Out of 10 crystals of three elements, the aim was to find one with a minimum direct gap of 0.72 eV, allowing 0.09 eV. Candidates were calculated one after another with rVV10 in the unnamed plane-wave code. Before any runs were made, the mean atomic mass of every candidate was available, and the table listed it.

```
candidate,mean atomic mass (u)
ScBN2 (Pmma),20.9
AlB5N6 (P-6m2),13.8
MoSeS (P-6m2),69.0
SiBiTe3 (R-3),124.0
W4Te7Se (P3m1),142.3
GePb3O4 (Cm),94.8
TeCO (R3m),51.9
AlBP2 (P-4m2),24.9
HgPbS2 (P3m1),118.0
Zr2SeS3 (P3m1),59.6
```

For crystals of three elements, earlier results indicated that a higher mean atomic mass mostly went with a smaller minimum direct gap. We used this to choose among the candidates.

For the first candidate, AlB5N6, the calculation gave 3.28 eV.

Being too high, the result led to the choice of W4Te7Se, a crystal with a higher mean atomic mass of 142.3 u, which yielded 0.56 eV.

According to a straight line through the two latest points, the target corresponded to a mean atomic mass near 134.7 u. We chose SiBiTe3, whose mean atomic mass of 124.0 u came closest, and obtained 0.45 eV.

Against expectation, SiBiTe3 took the result further from the target. This showed that more than mean atomic mass was involved, and the search continued. Since the value was below the target, the search moved to a lower mean atomic mass with HgPbS2, at 118.0 u, which gave 0.74 eV.

The result was within the tolerance of the target, which identified this crystal as the one sought.